### Finding the share of S replaced by Se at which Cd4TeS3 (Pmm2) reaches a chosen volume per atom

At what share of S replaced by Se does the volume per atom of Cd4TeS3 (Pmm2) come to 28.074 Å³, within 0.100 Å³? Calculations with PBE in GPAW will settle this. We should keep in mind that runs can only be made at the following settings: 0, 33.3, 66.7 and 100 %.

At 100 %, the starting point, the result is 31.047 Å³. With the first run at one end of the range and its value too high, there is only one direction left to search. 66.7 % comes next and yields 30.013 Å³. If we draw a straight line through the last two points, it meets the target near 4 %. We take 0 %, the closest setting we have, and obtain 28.103 Å³. With this the target of 28.074 Å³ is reached within the tolerance, and the search ends after three runs.